The question for this entry: at which biaxial strain in the (100) plane does the band gap of Pb3O4 (Pbam) reach 1.855 eV, within 0.006 eV? We answer it with HSE06 calculations in the unnamed code. Keep in mind that the geometries were taken from an r2SCAN relaxation done beforehand. Calculations can be done at -1.5, -0.75, 0, +0.75 and +1.5 %, and at no other setting.

We start at +1.5 % and get 1.829 eV. With the first run at an end of the range and its value too low, there is just one side left to search. Next in line is +0.75 %, giving 1.858 eV. This is close enough to the target of 1.855 eV, and the search stops after two runs.